Calculations with PBEsol in GPAW were used to locate the pressure at which the density of MnCd2O4 (I4/mmm) came to 7.462 g/cm³, within 0.010 g/cm³. Only the settings 0, 2.5, 5 and 7.5 GPa were available for the calculations.

At 0 GPa, the initial run resulted in 7.265 g/cm³. The result was too low, so the next setting was taken on the side indicated by the relation that pressure raises the density. 5 GPa was then calculated, giving 7.460 g/cm³. The target of 7.462 g/cm³ was thus met within the tolerance, and no further runs were made.